**Finding the right share of Ti replaced by Zr for a chosen volume per atom in TiB2 (P6/mmm)**

The task is to find the share of Ti replaced by Zr at which TiB2 (P6/mmm) has a volume per atom of 10.066 Å³, within 0.090 Å³, using PBEsol calculations in Quantum ESPRESSO. Here the choice is restricted: a run can be set up at 0, 33.3, 66.7 and 100 %, but nowhere else.

To begin with, a calculation at 33.3 % yields 9.003 Å³. With the value too low and no direction yet known, the next calculation goes to 66.7 %. It returns 9.568 Å³. Drawing a straight line through the last two results points to roughly 96 %. The closest setting on offer, 100 %, yields 10.076 Å³. With that, the target of 10.066 Å³ is met within the tolerance after three runs.